The task is to find, among 12 crystals of three elements, a crystal with a band gap of 2.52 eV, to within 0.10 eV. Each candidate is calculated separately with r2SCAN in GPAW 26.7.0. The crystal structures were relaxed with PBEsol before these calculations.

The following table gives the known mean atomic mass for each candidate.

| candidate | structure | mean atomic mass (u) |
|---|---|---|
| Ag3IO | Pm-3m | 93 |
| Re3P2S3 | P-62m | 90 |
| K4CdAs2 | R-3m | 60 |
| MgHgS2 | P-4m2 | 72 |
| AlGa2As3 | I-4m2 | 65 |
| MgCr2O4 | I4_1/amd | 27 |
| VGaS4 | Cmmm | 41 |
| Ga2PN | Cm | 46 |
| SnSiO4 | I4_1md | 35 |
| LuAlO3 | R3c | 50 |
| Ta2Si3Ge | Amm2 | 86 |
| Mg2TeS | P4/mmm | 52 |

Earlier results for crystals of three elements show that those with a higher mean atomic mass mostly have a smaller band gap. This guides the choice of the next candidate.

Starting with Re3P2S3, we get 0.00 eV. This is too low, so the next candidate has a lower mean atomic mass: K4CdAs2, with 60 u. It gives 1.03 eV. The result falls short of the target. We pick a crystal with a lower mean atomic mass, VGaS4 at 41 u, and obtain 0.00 eV. With VGaS4 the result got worse, contrary to the rule of thumb. This shows that the mean atomic mass is only a rough guide. We continue. Since the value is below the target, the next choice is MgCr2O4, whose mean atomic mass is lower at 27 u. The result is 2.57 eV. The result matches the target of 2.52 eV, so this is the crystal sought. The search ends after four runs.